Calculations with PBEsol, performed in VASP 6.6.1, are used to determine the share of Ga replaced by In at which GaP (zinc blende) attains a mean nearest-neighbour distance of 2.411 Å, within 0.010 Å. Runs are restricted to the settings 0, 25, 50, 75 and 100 %.

The initial run is made at 0 % and gives 2.354 Å.

The value from the first run was too low, and that run already used an extreme setting. So the search can only go one way. 50 % comes next and gives 2.417 Å. This result lies within the tolerance, and the search ended.